The task: find the strain along [010] under uniaxial stress at which Hf4CN3 (Cmmm) has a transverse strain of 0.110 %, give or take 0.020 %. Calculations with PBEsol, run in VASP, will answer it. Before you choose, check which settings are available. The calculations exist only for -1.5, -0.75, +0.75 and +1.5 %.

The first calculation, at +1.5 %, gives -0.238 %.

So far the value is too low. Since a crystal that is stretched in one direction usually shrinks across it, the next setting should lie on the side this points to, so we try -0.75 %. It gives 0.114 %.

Here the result matches the target of 0.110 % within the tolerance, and the search ends.